Finding the pressure that gives K (bcc) a desired Drude plasma energy

We ask at which pressure the Drude plasma energy of K (bcc) reaches 4.647 eV, within 0.030 eV, and answer this with LDA calculations in Elk. The crystal structures had been relaxed with PBEsol before these calculations. Runs are available at 0, 1, 2 and 3 GPa and at no other settings.

At 0 GPa, the starting point, the result is 4.236 eV.

Because the first run was already at a limit of the range and came out too low, the remaining choices all fall on one side. 1 GPa was next in line and produced 4.507 eV.

Since the previous step had not gone far enough, we moved further in the same direction, to 2 GPa, which gives 4.647 eV.

This is within the tolerance of the target value, so the search ends here after three runs.